Here, 9 crystals that contain silicon are candidates, and the task is to find one whose density is 6.820 g/cm³, within 0.300 g/cm³. Density is calculated for each in turn with LDA in SIESTA 5.4.2.

For every candidate, the mean atomic mass is known in advance:

```
candidate,structure,mean atomic mass (u)
ZrTi3Si3Ge,Pm,49.0
Si3C5,P-43m,18.0
ZnSiN2,Pna2_1,30.4
NiPtSi,half-Heusler,94.0
ZrTa3Si4,Pm,93.3
Ti3MoSi8,C222,38.7
Si3As4,P-43m,54.8
ZnSiP2,I-42d,38.9
HfSi2O6,C222,36.7
```

The choice is guided by earlier results for crystals that contain silicon: those with a higher mean atomic mass mostly have a higher density. The first candidate is ZnSiP2, with a density of 3.480 g/cm³. Si3As4 follows, as its mean atomic mass of 54.8 u is higher and the last result was too low. The result is 4.279 g/cm³. Since the result is too low, ZrTa3Si4 is chosen for its higher mean atomic mass (93.3 u). It gives 10.173 g/cm³. Across three runs, the search did not find the wanted crystal. Going by the results and the guiding rule, its mean atomic mass ought to be between 54.8 u and 93.3 u. None of the untried candidates is in that range. The closest result came from Si3As4, at 4.279 g/cm³.